The search described here concerns the pressure at which the effective hole mass of HfSnS4 (P-3m1) attains 0.53 mₑ, allowing a deviation of 0.01 mₑ. It relies on calculations with LDA, run in Elk. The atomic positions and cell shapes were taken from earlier relaxations carried out with PBE+D3(BJ). For this purpose, computations are limited to the values 0, 0.5, 1 and 2 GPa.

At 0 GPa, the first run produces a value of 0.67 mₑ.

At the limit of the range the value obtained was higher than required. The search therefore moves inward to 1 GPa, for which the calculation gives 0.58 mₑ.

A straight line fitted to the last two values meets the target at approximately 1.56 GPa. The run at 2 GPa, the setting closest to this estimate, returns 0.53 mₑ.

The value falls within the accepted tolerance, which brings the search to an end after three runs.